Which of the crystals of four elements reaches a target formation energy

We search among 13 crystals of four elements for one with a formation energy of −0.767 eV/atom within 0.100 eV/atom, computing one candidate at a time with PBEsol in Quantum ESPRESSO. We take the mean nearest-neighbour distance of each candidate from earlier calculations and collect it in the table below.

```
candidate     structure  mean nearest-neighbour distance (Å)
CsRbW4S12         F-43m                               2.5163
Ti2InTlS6          Pmm2                               2.4085
Nb4Cr4CN3          Amm2                               2.0448
LaYSc2O6         P4/mmm                               2.1613
Ba2TiMoO6         Fm-3m                               2.1604
TiNiRuW           F-43m                               2.6187
Sn2Pb4Bi2O13       Imm2                               2.1447
Ti2SiSnO8          Pmmm                               1.9016
Ti2Mo2Si5Ge3       Amm2                               2.6245
Al2GaSb2P            Cm                               2.4652
CaZnSbF          P4/nmm                               2.5350
MnFeNi5Ru          Pmm2                               2.4661
Sc2FeSO3          P-6m2                               2.0789
```

Earlier results for crystals of four elements show that those with a larger mean nearest-neighbour distance mostly have a higher formation energy. This guides the choice of the next candidate.

1. The first candidate is Ba2TiMoO6, and its formation energy comes out as −2.875 eV/atom.
2. Since the result is too low, we go to a larger mean nearest-neighbour distance: TiNiRuW, at 2.6187 Å, gives −0.087 eV/atom.
3. A straight line through the two latest results points to a mean nearest-neighbour distance near 2.5069 Å. Of the candidates left, CsRbW4S12 (2.5163 Å) fits best. It gives −0.446 eV/atom.
4. The last two results define a line that meets the target at a mean nearest-neighbour distance of roughly 2.4247 Å. We choose Ti2InTlS6, with 2.4085 Å, and get −0.763 eV/atom.

That is within the tolerance, so the search has found its crystal.